We searched 10 crystals that contain gallium for a crystal whose minimum direct gap equals 1.2 eV to within 0.2 eV, calculating one candidate at a time with HSEsol in VASP 6.6.1. Prior to these calculations, the structures were relaxed with PBE.

The following table gives the mean atomic mass of each candidate, which was available beforehand.

```
candidate	structure	mean atomic mass (u)
GaInN2	R3m	53
La2AlGaO6	R-3	47
AlGa2SbP2	P3m1	58
Ga2AsP	P2_13	61
Ga3AlAs4	P-43m	67
Al2GaN3	P-3m1	28
GaIn3N4	P-43m	59
ScAlGa2N4	Pm	33
YGaN2	Pmc2_1	47
GaAlN2	Pmc2_1	31
```

The choice was guided by earlier results for crystals that contain gallium, in which a higher mean atomic mass mostly went with a smaller minimum direct gap.

A first calculation for AlGa2SbP2 yielded a minimum direct gap of 0.3 eV.

The next candidate, GaInN2, was chosen for its lower mean atomic mass of 53 u, because the previous value was too low. It gave 1.1 eV.

This crystal was therefore the one sought, and the search ended.